For InSe (P6_3/mmc) I look for the biaxial strain in the (0001) plane that brings the minimum direct gap to 1.65 eV within 0.05 eV. The runs are HSE06@PBE calculations done in GPAW 26.7.0. The structures used here had been relaxed beforehand with PBE+D3(BJ), not with the method of the calculations themselves. Calculations can be done at -4.5, -3, -1.5 and 0 % and at no other settings.

The run at 0 % comes first and gives 0.98 eV. The first run used a setting at one end of the available range, and its result was too low. Only the settings on one side of it are left, so I run -3 % next. It gives 1.55 eV. I keep going the same way, to -4.5 %, since the last step did not go far enough. It yields 1.81 eV. I end the search without a match. Between -4.5 % and -3 %, two neighbouring settings, the result passes 1.65 eV, yet both fall outside the tolerance. Of the two, -3 % comes closest with 1.55 eV. Interpolating linearly, I place the target at about -3.6 %.